**Screening films that contain gallium for a given band gap**

The aim is to find, among 11 films that contain gallium, one with a band gap of 1.37 eV, within 0.04 eV. Candidates are calculated one after the other with PBEsol in GPAW 26.7.0. Known values of the mean nearest-neighbour distance, from previous calculations, for all candidates:

```
candidate,crystal structure,film,mean nearest-neighbour distance (Å)
AlGa(100),C2/m,14.2 Å,2.83
Ga2GeS(110),I-42d,7.9 Å,2.41
GaSb(110),zinc blende,8.6 Å,2.64
GaAlAs2(010),Pmc2_1,20.8 Å,2.44
GaInAs2(11-20),R3m,6.2 Å,2.50
Ta2AlGa(110),Pmmm,7.0 Å,2.75
Ta3Ga2(100),P4/mbm,6.9 Å,2.61
Al4GaAs5(100),Imm2,8.0 Å,2.44
GaFe3(111),Cu3Au type,6.2 Å,2.50
LiGaS2(11-20),P3m1,15.2 Å,2.26
Al2Ga2PdGe(11-20),R3m,8.6 Å,2.53
```

For films that contain gallium, earlier results link a larger mean nearest-neighbour distance to a smaller band gap in most cases. Candidates are chosen with this in mind.

The first candidate is Ta2AlGa(110). Its band gap comes out as 0.00 eV.

Below target, so the next candidate is LiGaS2(11-20), with a smaller mean nearest-neighbour distance of 2.26 Å. It gives 1.35 eV.

This matches 1.37 eV within the tolerance. The search ends here.